### Finding the thickness of a film with (100) faces at which ZrTiO4 (I-4m2) reaches a given surface energy

At what thickness of a film with (100) faces does the surface energy of ZrTiO4 (I-4m2) reach 1.80 J/m², within 0.01 J/m²? To be settled by rigid-ion Morse calculations in LAMMPS. Possible settings for the runs: 3.9, 5.8, 7.8 and 9.7 Å only.

Run 1, at 5.8 Å, gives 1.74 J/m². Since the value is too low and one run cannot show the trend, a run at 7.8 Å follows. It gives 1.76 J/m². Moving on in the same direction to 9.7 Å, since the last step fell short, gives 1.79 J/m². Inside the tolerance, so search finished. Total: three runs.

Each of the runs above appears in the following table, in chronological order.

```
thickness (Å)  surface energy (J/m²)
5.8                             1.74
7.8                             1.76
9.7                             1.79
```